Runs with PBEsol in VASP are used to find the strain along [1-100] under uniaxial stress at which the volume per atom of HfMoN2 (P-3m1) equals 10.75 Å³ within 0.01 Å³. Calculations are available only at the following settings: 0, +0.75, +1.5 and +2.25 %.

We start at 0 % and obtain 10.67 Å³. The value so far is too low. Since stretching a crystal usually gives it more volume, the next run moves to +0.75 %, which gives 10.71 Å³. From the last two runs, a linear estimate gives about +1.50 %. The closest available setting, +1.5 %, yields 10.75 Å³. The result is close enough to the target of 10.75 Å³, and the search stops here.